The question: which of 10 single layers has an electron affinity of 5.74 eV, within 0.07 eV? The electron affinity is calculated with r2SCAN+rVV10 in VASP 6.6.1, one candidate at a time. Before these calculations, all structures had been relaxed with PBE+D3(BJ). For each candidate, earlier calculations provide the band gap. These values are collected below.

| candidate | band gap (eV) |
|---|---|
| Ga2InSe2S | 2.33 |
| CdHgBr4 | 2.59 |
| PtS2 | 2.03 |
| ZrHf3Se8 | 0.77 |
| ZrSnS4 | 0.57 |
| BiSb3Te5Se | 0.87 |
| TiSeS | 0.75 |
| MnBiSbTe4 | 0.77 |
| MnS2 | 0.79 |
| HfBrN | 2.32 |

For single layers, band gap and electron affinity tend to move in opposite directions. A larger band gap mostly means a smaller electron affinity. This trend steers the search. We calculate BiSb3Te5Se first. Its electron affinity is 4.25 eV. The last result is too low. So the next candidate has a smaller band gap: TiSeS, at 0.75 eV. It gives 5.73 eV. This is the crystal we were looking for. Its result matches the target, 5.74 eV.